### Dependence of the density of CsCl (CsCl type) on pressure

Problem: find the pressure at which the density of CsCl (CsCl type) reaches 5.090 g/cm³ within 0.040 g/cm³. The density is calculated with PBEsol in Quantum ESPRESSO. Calculations are available only at the following settings: 0, 1.5, 3, 4.5 and 6 GPa.

Starting at 0 GPa, the result is 4.169 g/cm³. Present result: too low. Relevant relation: pressure raises the density. Next setting: 3 GPa. Result at 3 GPa: 4.693 g/cm³.

The last step moved in the right direction but not far enough, so the next run is at 6 GPa, further on. It gives 5.063 g/cm³. The result lies within the tolerance, so the search ends here.